We look for the biaxial strain in the (001) plane that gives Si3GeO8 (Cmmm) a density of 4.68 g/cm³, to within 0.02 g/cm³. Each run is a PBEsol calculation in VASP 6.6.1. For this search, the available settings are -1.5, 0, +1.5 and +3 %. Values in between cannot be calculated.

We start at -1.5 %. The result is 4.89 g/cm³.

We know that stretching a crystal usually lowers its density. The current value is too high. This points to +1.5 % as the next setting. The result is 4.68 g/cm³. The result matches 4.68 g/cm³ within the tolerance. We stop here.